The aim is to find, among 11 films that contain magnesium, one with an ionisation energy of 4.89 eV, to within 0.08 eV. The ionisation energy is calculated with PBEsol in the unnamed code, one candidate at a time. The table sets out the band gap of every candidate, as known from earlier calculations.

\begin{tabular}{lrrr}
\hline
candidate & crystal structure & film & band gap (eV) \\
\hline
Mg2InCuS4(100) & I-42m & 11.2 Å & 1.16 \\
Ba2MgAs2(100) & Cmc2\_1 & 9.1 Å & 0.57 \\
Mg2CdHgTe4(11-20) & P3m1 & 6.9 Å & 1.86 \\
Mg2Zn3TeSe4(11-20) & R3m & 6.2 Å & 2.14 \\
Mg2Zn3Te5(010) & R3m & 6.6 Å & 1.95 \\
Mg3Zn2CdO6(10-10) & P31m & 10.0 Å & 1.76 \\
MgZn2CdS4(11-20) & P3m1 & 5.9 Å & 2.53 \\
Mg5Se2S3(010) & Cm & 6.1 Å & 2.78 \\
MgZnO2(11-20) & R-3m & 6.0 Å & 0.90 \\
Mg2Ge(110) & antifluorite & 13.5 Å & 0.34 \\
MgCdHg3S5(100) & Imm2 & 6.2 Å & 0.91 \\
\hline
\end{tabular}

Earlier results suggest that, within films that contain magnesium, the ionisation energy is mostly higher where the band gap is larger. This informs the next choice.

The search starts with Mg2InCuS4(100), which gives 5.02 eV. Too high, so the search moves to a smaller band gap and takes MgCdHg3S5(100), with 0.91 eV. The result is 5.44 eV. Against the rule of thumb, MgCdHg3S5(100) lands further from the target. The band gap alone does not decide the outcome, and the search goes on. As the value is above the target, Mg2Ge(110) is chosen next for its smaller band gap of 0.34 eV. It yields 3.88 eV. A linear estimate from the last two results places the target near a band gap of 0.71 eV. The closest remaining candidate is Ba2MgAs2(100), at 0.57 eV, which gives 3.29 eV. The result for Ba2MgAs2(100) moved away from the target, against the rule of thumb, so the band gap is not all that counts. The search continues. As the value is below the target, MgZnO2(11-20) is chosen next for its larger band gap of 0.90 eV. It yields 4.91 eV. That matches the target of 4.89 eV within the tolerance, so this is the crystal looked for, found after five runs.